The aim is to find the strain along [001] under uniaxial stress at which TiSiO4 (P2) has a density of 2.381 g/cm³, within 0.006 g/cm³. Each run is a PBEsol calculation in the unnamed plane-wave code. A run can be set up at -3, -1.5, 0, +1.5 and +3 %, but not at any other setting.

The search starts at 0 %. The result is 2.435 g/cm³. The current result is too high, and stretching a crystal usually lowers its density. The search therefore continues with +3 %, which gives 2.381 g/cm³. That lies within the tolerance around the target of 2.381 g/cm³. The search stops here.